The aim was to find the shear strain between [001] and [100] at which the mean nearest-neighbour distance of BaCu2S2 (I4/mmm) reached 2.544 Å, within 0.002 Å. Each run was an r2SCAN calculation in VASP. The settings open to the runs were limited to 0, +1.8, +3.6 and +5.4 %.

At +3.6 %, the first result was 2.547 Å. The value exceeded the target, and one run alone gave no direction. A run at 0 % followed and gave 2.565 Å. The last step went the wrong way, so the next run was at +5.4 %, on the other side. It gave 2.539 Å. The search closed with no setting inside the tolerance. The results for +3.6 % and +5.4 %, two neighbouring settings, lay on either side of 2.544 Å. Of these, +3.6 % was closer, giving 2.547 Å. A linear estimate put the target at roughly +4.3 %.